This search looked among 12 crystals of two elements for one with an elastic constant C13 of 118.49 GPa, within 7.00 GPa. Candidates were calculated one after another using PBEsol in Quantum ESPRESSO. For each candidate, the volume per atom from earlier calculations is given here.

```json
[
  {"candidate": "WMo", "structure": "P4/nmm", "volume per atom (Å³)": 15.48},
  {"candidate": "FePd3", "structure": "P4/mmm", "volume per atom (Å³)": 13.95},
  {"candidate": "La2O3", "structure": "P-3m1", "volume per atom (Å³)": 16.01},
  {"candidate": "Sr2N", "structure": "R-3m", "volume per atom (Å³)": 28.57},
  {"candidate": "Si9Sn", "structure": "I-4m2", "volume per atom (Å³)": 21.26},
  {"candidate": "AlAg", "structure": "R-3m", "volume per atom (Å³)": 16.21},
  {"candidate": "CrSi2", "structure": "P6_222", "volume per atom (Å³)": 11.58},
  {"candidate": "NiSe", "structure": "rock salt", "volume per atom (Å³)": 14.71},
  {"candidate": "GeO2", "structure": "rutile", "volume per atom (Å³)": 9.39},
  {"candidate": "SiSe2", "structure": "P4_12_12", "volume per atom (Å³)": 25.10},
  {"candidate": "TaRe2", "structure": "CdI2 type", "volume per atom (Å³)": 15.47},
  {"candidate": "Si7Sn", "structure": "P-4m2", "volume per atom (Å³)": 21.56}
]
```

Candidates were chosen using a trend seen in earlier results for crystals of two elements, where a larger volume per atom mostly came with a lower elastic constant C13.

The first calculation, for GeO2, gave an elastic constant C13 of 167.46 GPa.

To bring the value down, a larger volume per atom was needed. FePd3, with a volume per atom of 13.95 Å³, came next and gave 164.44 GPa.

Being too high, this pointed to a crystal with a larger volume per atom. The choice was AlAg, with 16.21 Å³, and it gave 73.28 GPa.

From the last two results, a straight line pointed to a volume per atom of about 15.09 Å³. The remaining crystal closest to this was NiSe, with 14.71 Å³. Its result was 119.96 GPa.

This was the crystal that had been looked for, and the search ended after four runs.